### Biaxial strain in its plane needed for the target minimum direct gap of Ge2AsP (single layer)

This report tracks a search for the biaxial strain in its plane that brings the minimum direct gap of Ge2AsP (single layer) to 1.33 eV within 0.03 eV, using PBE in VASP 6.6.1. Runs are possible only at 0, +1.5, +3 and +4.5 %.

At +1.5 %, the first run gives 1.52 eV.

Too high. One point gives no direction, so the second run is at +3 %, giving 1.32 eV. This is within tolerance of the target, so the search ends.